A maximum zone-centre phonon frequency without LO shift of 826.1 cm⁻¹, within 20.0 cm⁻¹, was sought among 8 crystals of space group P4mm by calculating one candidate at a time with SevenNet-0 in SevenNet. The candidates are listed below together with their known mean atomic mass.

| candidate | mean atomic mass (u) |
|---|---|
| SrHf2PbO6 | 74.78 |
| NiAgIr2 | 137.75 |
| Al3CoNiPt | 65.61 |
| TiVCr2C2 | 37.80 |
| ZrTi2Pb3O9 | 63.50 |
| LaInAg2Se2O2 | 82.43 |
| Ta3Mo3N4 | 88.67 |
| HfSi3CN3 | 39.60 |

Among crystals of space group P4mm, a higher mean atomic mass has been found in earlier results to go mostly with a lower maximum zone-centre phonon frequency without LO shift, and the choice of candidates was guided accordingly. For NiAgIr2, the first candidate, the calculation gave 262.1 cm⁻¹. A crystal with a lower mean atomic mass was needed after this low value, and Al3CoNiPt, at 65.61 u, was calculated, giving 323.7 cm⁻¹. As the value fell short of the target, TiVCr2C2, whose mean atomic mass is lower at 37.80 u, was calculated next and gave 836.2 cm⁻¹. With this, the sought crystal was found after three runs in total.